Calculations with r2SCAN+rVV10 in VASP were used to find the pressure giving RuO4 (P-43n) a density of 4.03 g/cm³, within 0.02 g/cm³. No runs were possible between or beyond the listed settings, which were 0, 0.5, 1 and 2 GPa.

The run at 0 GPa came first and gave 3.88 g/cm³. The value so far was too low. Since pressure raises the density, the next run used 0.5 GPa, which gave 3.98 g/cm³.

The right way, but not far enough: a run at 1 GPa, further along, gave 4.06 g/cm³. Neither 0.5 GPa nor 1 GPa, adjacent among the available settings, gave a result within the tolerance, although 4.03 g/cm³ lay between their results. Interpolating linearly between the two suggested about 0.81 GPa. The better result came from 1 GPa, with 4.06 g/cm³.